Selection of a candidate from crystals that contain sulfur on the basis of band gap

The aim of this search is to identify, among 11 crystals that contain sulfur, one whose band gap equals 1.44 eV to within 0.05 eV. Each candidate was calculated individually with GPAW at the TASK level. All calculations used structures that had been relaxed beforehand with r2SCAN+D3(BJ). For all candidates, the mean atomic mass is available beforehand, as listed below.

| candidate | structure | mean atomic mass (u) |
|---|---|---|
| BeS | P-3m1 | 20.5 |
| WSeS | P-3m1 | 98.3 |
| ZrHf2Se3S3 | P3m1 | 86.8 |
| ZrHf2S6 | P-31m | 71.2 |
| GeSnSe3S | P3m1 | 76.7 |
| ZrSeS | P2/m | 67.4 |
| SnS2 | CdI2 type | 60.9 |
| PtSn3S8 | P-3m1 | 67.3 |
| ZrS2 | CdI2 type | 51.8 |
| WS2 | P6_3/mmc | 82.7 |
| SnSeS | P6_3mc | 76.6 |

Previous results for crystals that contain sulfur show a general tendency for the band gap to be smaller when the mean atomic mass is higher, and candidates were chosen with this in mind.

The calculation for PtSn3S8, the first candidate, gives 1.84 eV. This is too high, so a crystal with a higher mean atomic mass was chosen next: SnSeS, with a mean atomic mass of 76.6 u. It gives 1.53 eV. A straight line through the last two results puts the target at a mean atomic mass of about 79.3 u. Of the remaining candidates, GeSnSe3S comes closest (76.7 u), and it gives 0.72 eV. Although the rule guiding the search, combined with the results of three runs, indicates that the desired crystal should have a mean atomic mass of between 76.6 u and 76.7 u, none of the candidates still to be tried lies in that range, and the search therefore ends here. The value closest to the target of 1.44 eV was 1.53 eV, for SnSeS.